Candidates among crystals of four elements for a set density

Among 14 crystals of four elements, we look for one with a density of 4.0 g/cm³ ± 0.2 g/cm³. Candidates are calculated one by one with LDA in SIESTA.

The candidates and their known mean atomic masses:

```
candidate,structure,mean atomic mass (u)
In2AgAuS4,I-4,82.8
ReWSe2S2,Pm,98.7
Ga4In4Se5S3,P3m1,76.8
Re2Te2SeS,P3m1,123.1
Mg4SiSnO8,P3m1,26.6
NbBi2SbI2,P-6m2,147.7
Cd4Hg2SeS5,P3m1,90.8
Pt3ReSe7S,P3m1,113.0
MgCoNi2C,P4/mmm,42.5
Mg3CdTe3Se,Pmm2,80.9
ZrMo3Te3Se5,P3m1,96.4
AlGaInAs3,Imm2,72.7
BaCaZr2O6,I-42m,45.6
ZrTi2PdSi4,Pmmm,50.7
```

Earlier calculations on crystals of four elements show mean atomic masses and densities rising mostly together: a higher mean atomic mass tends to come with a higher density. The search relies on this.

For BaCaZr2O6, the first candidate, the calculated density is 5.6 g/cm³. The result lies above the target. A crystal with a lower mean atomic mass comes next, Mg4SiSnO8 (26.6 u), and gives 4.0 g/cm³. The result meets the target, so this crystal ends the search.